# Finding the biaxial strain in the (001) plane that gives Sc2AsPO8 (I-4m2) the right minimum direct gap

To settle which biaxial strain in the (001) plane yields a minimum direct gap of 4.067 eV for Sc2AsPO8 (I-4m2), within 0.006 eV, a series of PBEsol calculations was run in Quantum ESPRESSO 7.5. Because runs can only be performed at -1.5, -0.75, 0, +0.75 and +1.5 %, the question comes down to choosing among these settings.

The first run, at 0 %, gives 4.093 eV. The result lies above the target. To find out which way to go, a second run is made at -1.5 %, and it gives 4.152 eV. Fitting a straight line to the last two points puts the target near +0.66 %. At +0.75 %, the nearest setting available, the result is 4.067 eV. This is within the tolerance of the target value, so no further runs are needed.